This search looks for the biaxial strain in the (001) plane at which the in-plane stress of NbCo2 (cubic Laves) equals −5.04 GPa, to within 1.00 GPa. All runs are done with PET-OMat-S in UPET. The search is limited to the settings -3, -1.5, +1.5 and +3 %, since runs are possible there and nowhere else.

The first run, at +3 %, gives 8.77 GPa. So far the result is too high. It is known that more stretching needs more tensile stress. This points to −1.5 % as the next setting, which gives −5.62 GPa. This is within the tolerance, and the search ends after two runs.